### Search among crystals that contain aluminium for a target effective hole mass

Among 12 crystals that contain aluminium, one with an effective hole mass of 0.478 mₑ, within 0.009 mₑ, is sought. The effective hole mass is calculated for one candidate after another with RPBE+D3 in GPAW. The crystal structures had been relaxed beforehand with PBEsol. For each candidate, the band gap from earlier calculations is shown in the table.

| candidate | structure | band gap (eV) |
|---|---|---|
| AlGa2As3 | I-4m2 | 1.0 |
| Al2AsP | Pm | 1.4 |
| AlGa2Sb3 | I-4m2 | 0.5 |
| Al4SbAs3 | Cm | 1.0 |
| AlGa2N3 | Imm2 | 2.6 |
| Al2Ga2SbAsP2 | C2 | 1.1 |
| AlIn2N3 | Imm2 | 0.6 |
| Al2Ga2SbAsP2 | P-4 | 1.1 |
| Al5Ga2InAs6P2 | Pm | 1.4 |
| Al3Ga2In3As6P2 | Pm | 0.9 |
| AlBAsN | R3m | 0.3 |
| Al4SbAsP2 | I-4 | 1.3 |

Among crystals that contain aluminium, a larger effective hole mass is mostly seen where the band gap is larger, according to earlier results. This guides the selection.

An effective hole mass of 0.308 mₑ is obtained for the first candidate, AlBAsN. The result falls short of the target, and a candidate with a larger band gap is therefore chosen, namely Al4SbAsP2 (1.3 eV). It yields 0.361 mₑ. As the value is too low, Al2AsP is calculated next, its band gap being larger at 1.4 eV. The result is 0.301 mₑ. Contrary to the rule of thumb, Al2AsP gives a value further from the target, which shows that the band gap is not the only factor. The search goes on. As the value is too low, AlGa2N3 is calculated next, its band gap being larger at 2.6 eV. The result is 0.475 mₑ. The crystal sought is thus found after four runs.